Which of 12 crystals of 5 elements has a band gap of 2.71 eV, within 0.10 eV? Calculations with PBE in CP2K, one candidate at a time, can find out. The atoms sit where a prior relaxation with PBEsol placed them.

Already on hand for all candidates is the mean atomic mass, given below.

| candidate | mean atomic mass (u) |
|---|---|
| Lu4ScAl2GaO12 (R3) | 53 |
| La3Y3TaNbS14 (P1) | 64 |
| BaSrHf2Pt4Bi4 (R3m) | 183 |
| Y2Al3GaIn2O12 (R3) | 38 |
| BaZrNbPbO6 (F-43m) | 62 |
| CoPd4PtSi2Ge (Pm) | 90 |
| TiSiGeSnO8 (Imm2) | 33 |
| K2Li8TaNbO10 (P1) | 26 |
| KLaHfPbO6 (F-43m) | 66 |
| LaTiAlSnO6 (F-43m) | 43 |
| Al5Ga2InSb2As6 (Pm) | 68 |
| HfSi3Ge2Sn2O16 (Pmm2) | 38 |

For crystals of 5 elements, earlier calculations suggest that the band gap is mostly smaller when the mean atomic mass is higher. The choice of candidates follows that trend.

The search starts with K2Li8TaNbO10, which gives 4.15 eV. Too high, then. Next is KLaHfPbO6, whose mean atomic mass of 66 u is higher, and it yields 2.66 eV. This is the crystal the search was looking for, found after two runs.